The question here is at which pressure the lattice parameter c of Hf2Ti3Mo3N8 (Pm) reaches 9.439 Å, within 0.040 Å, and we answer it with SevenNet-l3i5 calculations in SevenNet. The settings open to us are 0, 5, 10 and 15 GPa, and no runs are possible in between.

A first run at 15 GPa comes out at 8.692 Å. Our current value is too low. Physics points the way here: pressure usually shortens the lattice parameters. Following that, we moved to 5 GPa and obtained 8.964 Å. The value changed the right way but fell short, so we push on to 0 GPa, which yields 9.422 Å. With that, the result sits within the tolerance of the target, and the search closes after three runs.